Target: a gap between filled and empty levels of 1.940 eV (within 0.060 eV) among 8 phosphorus-doped crystals. Candidates are calculated one at a time with r2SCAN using the unnamed plane-wave code. Earlier calculations provide the change in volume per atom for all candidates, as shown here.

| candidate | crystal structure | defect | change in volume (%) |
|---|---|---|---|
| Cd2Hg3Te3Se2 | Cm | P-doped, cell of 30 atoms | −1.30 |
| ZnGaNO | Pca2_1 | P-doped, cell of 32 atoms | 3.91 |
| CsBe2BO3F2 | R32 | P-doped, cell of 36 atoms | 4.21 |
| Ca2SnO4 | Pbam | P-doped, cell of 28 atoms | 5.50 |
| YVO4 | I4_1/a | P-doped, cell of 24 atoms | 5.78 |
| Mg3BN3 | P4/mmm | P-doped, cell of 56 atoms | 3.71 |
| BaLa2PdO5 | P4/mbm | P-doped, cell of 36 atoms | 3.30 |
| CuScO2 | P6_3/mmc | P-doped, cell of 32 atoms | 3.80 |

The candidates are phosphorus-doped crystals. Earlier results for phosphorus-doped crystals indicate that a larger change in volume per atom mostly comes with a larger gap between filled and empty levels, and this guides which candidate is tried.

1. A first calculation for P-doped Cd2Hg3Te3Se2 yields 0.000 eV.
2. Too low: the search moves to a larger change in volume per atom, choosing P-doped CsBe2BO3F2 (4.21 %). The result is 1.937 eV.

This matches the target of 1.940 eV within the tolerance, so the crystal is the one looked for.